Target: a maximum zone-centre phonon frequency without LO shift of 313.3 cm⁻¹ for ZrSeS (P3m1), with a tolerance of 0.7 cm⁻¹. We vary the strain along [11-20] under uniaxial stress and calculate each case with optB88-vdW in CP2K 2026.2. Only -2.4, -1.2, 0, +1.2 and +2.4 % are possible settings for a run here.

Run one, at -1.2 %: 310.2 cm⁻¹.

The value falls short, but one run gives no direction. At -2.4 % we get 313.7 cm⁻¹. That is within the tolerance, so the search stops here.